# Setting the band gap of AlAgSe2 (I-42d) by varying the share of Se replaced by S

Using VASP with PBEsol, runs at several settings were made to find the share of Se replaced by S at which the band gap of AlAgSe2 (I-42d) is 1.46 eV, within 0.04 eV. Only the settings 0, 25, 50, 75 and 100 % were available for the runs.

The first run, at 100 %, gives 1.83 eV. Run one used an end setting and came out too high. That leaves settings on one side only. Next is 50 %, which gives 1.48 eV. This is close enough to the target of 1.46 eV, so the search ended after two runs.